Searching among crystals that contain zinc for a given volume per atom

Here the search runs over 13 crystals that contain zinc. The aim is a volume per atom of 22.5 Å³, within 0.5 Å³, and each candidate is calculated separately with PBE in VASP. The table below gives the mean atomic mass of each candidate, which is known beforehand.

```json
[
  {"candidate": "Rb3Zn2", "structure": "Pm-3m", "mean atomic mass (u)": 77},
  {"candidate": "ZnF2", "structure": "rutile", "mean atomic mass (u)": 34},
  {"candidate": "ZnIn2", "structure": "cubic Laves", "mean atomic mass (u)": 98},
  {"candidate": "Zn2Al", "structure": "cubic Laves", "mean atomic mass (u)": 53},
  {"candidate": "ZnBe3Se4", "structure": "P-43m", "mean atomic mass (u)": 51},
  {"candidate": "ZnSnN2", "structure": "P-4m2", "mean atomic mass (u)": 53},
  {"candidate": "Zn3S2", "structure": "Fmm2", "mean atomic mass (u)": 52},
  {"candidate": "Mg2ZnS3", "structure": "Cmc2_1", "mean atomic mass (u)": 35},
  {"candidate": "ZnBe3Se4", "structure": "Amm2", "mean atomic mass (u)": 51},
  {"candidate": "MgZn4O", "structure": "R3m", "mean atomic mass (u)": 50},
  {"candidate": "Zn3Se2S", "structure": "P3m1", "mean atomic mass (u)": 64},
  {"candidate": "ZrZnN", "structure": "P4/nmm", "mean atomic mass (u)": 57},
  {"candidate": "Zn2BeTe3", "structure": "P1", "mean atomic mass (u)": 87}
]
```

For crystals that contain zinc, previous results indicate that the mean atomic mass and the volume per atom tend to rise together, those with a higher mean atomic mass mostly having a larger volume per atom. We use this to pick candidates.

For Rb3Zn2, the first candidate, the calculation gives a volume per atom of 66.5 Å³. To bring the value down, we move to a lower mean atomic mass and take ZnF2, at 34 u. The calculation gives 12.2 Å³. A linear estimate from the last two results places the target near a mean atomic mass of 42 u. The closest candidate left is Mg2ZnS3, with 35 u. It yields 22.0 Å³. With this, the crystal that matches the target of 22.5 Å³ has been found.